This section reports on a search for the strain along [0001] under uniaxial stress at which Li2TaNbO6 (R3) attains a volume per atom of 10.468 Å³, with a tolerance of 0.007 Å³. All runs use PBEsol in VASP 6.6.1. It should be noted that results can be obtained only at -1, 0, +1 and +2 %.

The initial run was made at +2 % and produced 10.604 Å³. The value obtained so far is too high. Since stretching a crystal usually gives it more volume, the next run was made at 0 %, which gives 10.511 Å³. A straight line through the last two runs reaches the target at about -0.9 %. The nearest available setting is -1 %, which gave 10.467 Å³. The search is therefore complete, having required three runs in total.